Runs with PBE+D3(BJ) in VASP 6.6.1 are used to locate the strain along [1-100] under uniaxial stress at which the uniaxial stress of ZrSe2 (CdI2 type) equals 1.1 GPa, within 0.2 GPa. Settings that can be run are limited to -2, -1, +1 and +2 %.

The first calculation, at -1 %, yields -1.1 GPa. The value is too low. More stretching needs more tensile stress, so the search moves to +1 %, which gives 1.1 GPa. The target was 1.1 GPa, and this result is within tolerance. Done.